At which share of In replaced by Ga does InSe (I4/mcm) have a volume per atom of 26.17 Å³? A deviation of up to 0.20 Å³ is accepted. The search uses PBEsol calculations run in GPAW 26.7.0. Calculations can be performed at 0, 25, 50, 87.5 and 100 % and at no other setting.

Run 1: 87.5 %. Result: 22.66 Å³. The value falls short of the target. One result does not fix the direction. A second run at 50 % yields 24.29 Å³.

By a straight line through the last two points, the target lies near 7 %. 0 % is the nearest setting available. It yields 26.23 Å³. The condition is fulfilled. No further runs are needed.